# Selecting from crystals of four elements a crystal with a chosen Fermi velocity

We now seek, among 8 crystals of four elements, a crystal with a Fermi velocity of 6.98 ×10⁵ m/s, allowing 0.20 ×10⁵ m/s. The Fermi velocity is obtained with PBEsol in PySCF 2.15.1 for one candidate after another. The structures used here are not relaxed with the present method but had been relaxed earlier with PBE.

Before any calculation, we have the mean atomic mass of each candidate, as listed below.

| candidate | structure | mean atomic mass (u) |
|---|---|---|
| ZnHgBiCl | P3m1 | 128 |
| GdCdHgPt | F-43m | 166 |
| GaInSbP | P3m1 | 84 |
| ZnCrAlFe | P4mm | 50 |
| ZnHgBiBr | P3m1 | 139 |
| NbVCN | P3m1 | 42 |
| TaAlCoRu | P4mm | 92 |
| GdAgHgPt | F-43m | 165 |

Within crystals of four elements, earlier results show a higher mean atomic mass mostly paired with a higher Fermi velocity, and this is what guides the choice here.

The search starts with ZnCrAlFe. Its Fermi velocity is 2.63 ×10⁵ m/s. The value falls short, so we pick GdCdHgPt, whose mean atomic mass is higher at 166 u. It yields 7.03 ×10⁵ m/s. Since the result is within the tolerance, the search has found its crystal.